Question: at what biaxial strain in the (0001) plane is the strain normal to the plane of WMoSeS3 (P3m1) equal to -0.768 %, within 0.100 %? Method: MACE-MPA-0+D3(BJ) calculations with MACE. Only the settings -2, -1, +1 and +2 % are available for runs.

A first run at +2 % gives -1.035 %. Because a crystal that is stretched in a plane usually gets thinner across it, a value that is too low points to +1 %. That run gives -0.525 %. The target of -0.768 % lies between the results for +1 % and +2 %, yet both miss the tolerance. We therefore report +1 %, the closer one, with -0.525 %. Drawing a line between the two results, we would reach the target near +1.5 %.